Which share of K replaced by Na gives KHS (Pmc2_1) a refractive index at 193 nm of 1.91, within 0.01? To find out, we calculate the refractive index at 193 nm with PBEsol (shifted to the G0W0@HSE06 gap) in VASP at several settings. The choice is restricted to 0, 25, 75 and 100 %, since these are the only settings at which a run can be made.

At 0 %, the starting point, the result is 1.73.

An extreme setting was used first, and it produced a value below what we want. The search can only go one way from there. The next run, with 75 %, gives 1.85.

Right direction, not far enough. At 100 %, one step further, the result is 1.91.

This is within the tolerance, and the search ends here after three runs.